Target: a change in volume per atom of 2.08 % within 0.20 %, among 17 point defects in crystals that contain oxygen. Each candidate was calculated individually with LDA using VASP 6.6.1.

Values of the distance to the site's neighbours from earlier calculations are collected below for all candidates.

| candidate | crystal structure | defect | mean distance to neighbours (Å) |
|---|---|---|---|
| AlCuO2 | R-3m | Hg-doped, cell of 28 atoms | 2.174 |
| Ag2SiTeO6 | R3 | Ge-doped, cell of 40 atoms | 1.902 |
| MgZn3O4 | Amm2 | N-doped, cell of 32 atoms | 1.940 |
| Ba2CaMoO6 | I4/m | 8.33% F | 2.161 |
| LiInO | P4/mmm | 12.5% Mg, −1.5% biaxial strain in the (001) plane | 2.023 |
| MgZnO2 | P3m1 | 16.7% Ga | 1.950 |
| In2O3 | R-3c | Ge-doped, cell of 40 atoms | 1.959 |
| Al2O3 | C2/m | Ga-doped, cell of 30 atoms | 1.822 |
| LiAsO3 | R-3 | Bi-doped, cell of 40 atoms | 2.082 |
| Al2GaInO6 | P-3m1 | 5.56% Cl | 2.360 |
| Al3GaO6 | R3 | Zn-doped, cell of 40 atoms | 2.022 |
| VO2 | P4_2/mnm | Cl-doped, cell of 24 atoms | 2.300 |
| Mg2ZnO3 | P3m1 | In-doped, cell of 36 atoms | 2.104 |
| Ba3W2O9 | R-3c | Sr-doped, cell of 28 atoms | 2.839 |
| Mg2AlGa3O8 | Imm2 | Si-doped, cell of 28 atoms | 1.824 |
| LuScO3 | P3m1 | Pb-doped, cell of 30 atoms | 2.233 |
| ScAl2GaO6 | R3 | Sn-doped, cell of 40 atoms | 2.187 |

Within point defects in crystals that contain oxygen, earlier results link a larger distance to the site's neighbours to a larger change in volume per atom in most cases. The candidates were chosen on this basis.

The calculation for Si-doped Mg2AlGa3O8, taken first, yields 0.08 %. To raise the result, a candidate with a larger distance to the site's neighbours was selected: Bi-doped LiAsO3, with 2.082 Å. It gives 3.81 %. Connecting the last two results by a straight line gives a distance to the site's neighbours of about 1.962 Å for the target. The next candidate, Ge-doped In2O3 (1.959 Å), gives -0.90 %. Linear estimate: a distance to the site's neighbours of about 2.037 Å. Nearest remaining candidate: LiInO with 12.5% Mg, with 2.023 Å. Result: 2.19 %. The result matches the target of 2.08 % within the tolerance, so this is the crystal sought.